## Target mean nearest-neighbour distance of Cd4TeSeS2 (R3m): scan over biaxial strain in the (0001) plane

This search looked for the biaxial strain in the (0001) plane at which Cd4TeSeS2 (R3m) had a mean nearest-neighbour distance of 2.613 Å, within 0.002 Å. All runs used PET-OMat-S in UPET 0.3.1. Only the settings -2, -1, 0, +1 and +2 % were accessible to the calculations.

We started at -1 %, which gave 2.616 Å. The value at that point was too high. Since stretching a crystal usually moves its atoms apart, the next run used -2 %, which gave 2.608 Å. The search ended without a match. Between -2 % and -1 %, which are neighbours among the available settings, the result crossed 2.613 Å, yet neither value was close enough. Of the two, -1 % was closer with 2.616 Å. Interpolating linearly gave an estimate of about -1.4 %.